## Which of the crystals of space group I-4m2 has the wanted maximum zone-centre phonon frequency without LO shift

Which of 11 crystals of space group I-4m2 has a maximum zone-centre phonon frequency without LO shift of 379 cm⁻¹, within 20 cm⁻¹? We calculate the maximum zone-centre phonon frequency without LO shift for one candidate at a time with PBEsol in the unnamed code.

Known values of the mean nearest-neighbour distance from earlier calculations are given for all candidates in the table below.

```
candidate	mean nearest-neighbour distance (Å)
TiGeO4	1.90
ZrTi2WGe4	2.56
Zr2Mo2CN	2.09
Ga3In2N5	2.00
In2AgBiSe2	2.67
Mg2Zn2HgSe5	2.51
In2AuBiSe2	2.67
ZrSi2Ge3	2.44
VWO4	1.93
Sc2SeS2	2.50
In2CuBiSe2	2.58
```

Earlier results for crystals of space group I-4m2 show that those with a larger mean nearest-neighbour distance mostly have a lower maximum zone-centre phonon frequency without LO shift. This guides the choice of the next candidate.

We start with Mg2Zn2HgSe5 and obtain a maximum zone-centre phonon frequency without LO shift of 328 cm⁻¹. The value is too low. ZrSi2Ge3, with a smaller mean nearest-neighbour distance of 2.44 Å, comes next and gives 359 cm⁻¹. This is the crystal the search was looking for.